The target is a mean nearest-neighbour distance of 2.3909 Å for Cu2Ag3Cl5 (C2/m), within 0.0040 Å. The setting to vary is the share of Ag replaced by Li. Each run uses PBEsol in VASP. We can run the calculation at 0, 33.3, 66.7 and 100 %, and at no other setting.

At 33.3 %, the first run yields 2.3531 Å.

This is too low. One run does not show which way to go. A second run at 100 % gives 2.3060 Å.

This moved away from the target. We turn around and try 0 %. The value is 2.3916 Å.

The result is close enough to 2.3909 Å. No further run is needed.

Interpolated between runs, the exact target of 2.3909 Å lies near 0.6 %.